## Screening crystals that contain lithium for a target effective electron mass

Search among 10 crystals that contain lithium for an effective electron mass of 1.45 mₑ, within 0.04 mₑ. Method: mBJ in VASP, one candidate per run. The crystal structures were relaxed beforehand with PBE.

The table below lists the band gap of every candidate, taken from earlier calculations.

```json
[
  {"candidate": "LiSn2BiO6", "structure": "P4/mmm", "band gap (eV)": 2.8},
  {"candidate": "LiCuHgI4", "structure": "P222", "band gap (eV)": 1.0},
  {"candidate": "Li2CO3", "structure": "C2/m", "band gap (eV)": 6.8},
  {"candidate": "LiGaS2", "structure": "R3m", "band gap (eV)": 2.5},
  {"candidate": "LiZnP", "structure": "half-Heusler", "band gap (eV)": 2.0},
  {"candidate": "NaLi3H4", "structure": "Pmmm", "band gap (eV)": 5.6},
  {"candidate": "LiMg6AlO8", "structure": "P4/mmm", "band gap (eV)": 5.4},
  {"candidate": "Li3PS4", "structure": "I-42m", "band gap (eV)": 3.9},
  {"candidate": "LiCdAsO4", "structure": "I-4", "band gap (eV)": 5.1},
  {"candidate": "LiInO2", "structure": "Cmmm", "band gap (eV)": 3.2}
]
```

For crystals that contain lithium, earlier results indicate that band gaps and effective electron masses mostly rise together. Candidates are chosen accordingly.

1. The search begins with LiCuHgI4, which gives 0.37 mₑ.
2. That is too low. Next comes a crystal with a larger band gap: Li3PS4, at 3.9 eV. It gives 1.46 mₑ.

This crystal satisfies the search for 1.45 mₑ. Total: two runs.